The aim of this search is to find the thickness of a film with (11-20) faces at which the ionisation energy of Mg3HgTe2S2 (P3m1) reaches 5.27 eV, within 0.03 eV. Each run is a PBEsol calculation in GPAW 26.7.0. No run can be made at settings other than 4.3, 6.5, 8.6 and 10.8 Å.

Starting at 6.5 Å, the calculation returns 5.54 eV. The value so far is too high, but one run gives no direction. A second run at 8.6 Å gives 5.53 eV.

Since the result moved toward the target but fell short, the next setting is 10.8 Å, further in the same direction. It gives 5.27 eV. The search is complete after three runs, because this value is within the tolerance.